Tuning the mean nearest-neighbour distance of Si2GeO6 (C222) by biaxial strain in the (001) plane

We look for the biaxial strain in the (001) plane that brings the mean nearest-neighbour distance of Si2GeO6 (C222) to 1.6084 Å, to within 0.0007 Å, calculating with rigid-ion Morse in LAMMPS. Only the settings -2.4, -1.2, 0, +1.2 and +2.4 % were available for the calculations.

The first run, at 0 %, gives 1.6151 Å. The value so far is too high. Since stretching a crystal usually moves its atoms apart, the next setting should lie on the side that corrects this, so we try −1.2 %, which gives 1.6118 Å.

Going by a straight line through the last two runs, the target lies at about −2.4 %. So the next run is at −2.4 %, the nearest possible setting, which gives 1.6086 Å. The result is within the tolerance, so the search is complete after three runs in total.